**Finding the biaxial strain in the (110) plane that gives Cs2AgSbCl6 (Fm-3m) a chosen volume per atom**

We want the biaxial strain in the (110) plane at which Cs2AgSbCl6 (Fm-3m) has a volume per atom of 30.31 Å³. A deviation of up to 0.05 Å³ is acceptable. The calculations use r2SCAN in VASP 6.6.1. Runs are available only at -1, 0, +1 and +2 %.

The search starts at 0 %, which gives 30.58 Å³. So far the value is too high. We know that stretching a crystal usually gives it more volume. The search therefore moves to -1 %. The result is 30.30 Å³. That result is close enough to the target of 30.31 Å³. The search stops here.